At which strain along [100] under uniaxial stress does the volume per atom of Mo4Se7S (Pm) reach 21.099 Å³, within 0.020 Å³? Calculations with rVV10 in the unnamed plane-wave code answer this. The possible settings are -2, -1, 0, +1 and +2 %, and no others.

The first run, at 0 %, gives 20.993 Å³.

The current value is too low. Stretching a crystal usually gives it more volume, so +2 % is the next choice, and it gives 21.231 Å³.

A linear estimate from the last two runs puts the target at about +0.9 %, so we run the closest setting, +1 %, and get 21.111 Å³.

This lies close enough to the target of 21.099 Å³, and the search is complete after three runs.